### The biaxial strain in the (110) plane at which ZrTi3O8 (P-4m2) reaches the wanted mean nearest-neighbour distance

The question was at which biaxial strain in the (110) plane the mean nearest-neighbour distance of ZrTi3O8 (P-4m2) reaches 1.9558 Å, to within 0.0020 Å. I've tried to answer it with r2SCAN calculations in VASP. The set-up only allows runs at -3.6, -2.4, -1.2 and 0 %, so I can't check any intermediate values.

At 0 %, the starting point, the result was 1.9695 Å.

So far the value had come out too high. As stretching a crystal usually moves its atoms apart, the sensible next step was -1.2 %, and that run gave 1.9650 Å.

Fitting a straight line to the last two runs points to about -3.7 %. The run at -3.6 %, as close to that as the settings allow, gave 1.9509 Å.

A linear estimate from the last two points puts the target at roughly -2.8 %, so the next run was at -2.4 %, the closest available setting, giving 1.9587 Å.

None of the available settings gets within the tolerance. The target of 1.9558 Å sits between the results for -3.6 % and -2.4 %, adjacent settings, and the better of them is -2.4 % with 1.9587 Å. A linear interpolation suggests the target would be reached at about -2.8 %.